We have 13 crystals of space group R-3m and want one with an effective electron mass of 0.146 mₑ, allowing 0.020 mₑ. Calculations with PBE in VASP are made for one candidate at a time.

Earlier calculations have already provided the band gap for all candidates. They are collected in the following table.

```
candidate   band gap (eV)
MgZn4O5             1.204
ZrHfO4              3.428
Na3CuI4             1.755
NaBiO2              0.987
Li4AgCl5            3.202
Zn2Al3GaO8          3.392
AlIn3Cd2O8          1.073
Al2Ga5N7            0.966
CdSnF4              2.157
RbLuO2              3.323
Pb2TeSe             0.624
Sr2SeO              1.998
Cs2Al2S3O           2.324
```

A useful guide comes from earlier results for crystals of space group R-3m. Those with a larger band gap mostly have a larger effective electron mass, so we pick candidates with this in mind.

Our first candidate, NaBiO2, has an effective electron mass of 0.342 mₑ.

The result is above the target. We therefore try Pb2TeSe, with a smaller band gap of 0.624 eV, and obtain 0.134 mₑ.

This is the crystal we were looking for, and the search ends here after two runs.